I want the biaxial strain in its plane that brings the minimum direct gap of GeSe (single layer) to 1.33 eV, within 0.02 eV, and I find it through HSE06@PBE calculations in GPAW 26.7.0. The crystal structures used here had been relaxed beforehand with PBEsol. In this workflow I am limited to the settings -1, 0, +1 and +2 %.

My first run is at 0 % and gives 1.25 eV.

Too low so far. I need a second point to see the direction, and the run at +2 % gives 1.44 eV.

From the last two runs, a linear estimate gives roughly +0.8 %. I use +1 %, as close as the settings allow, and get 1.34 eV.

With that, the target is met and no further runs are needed.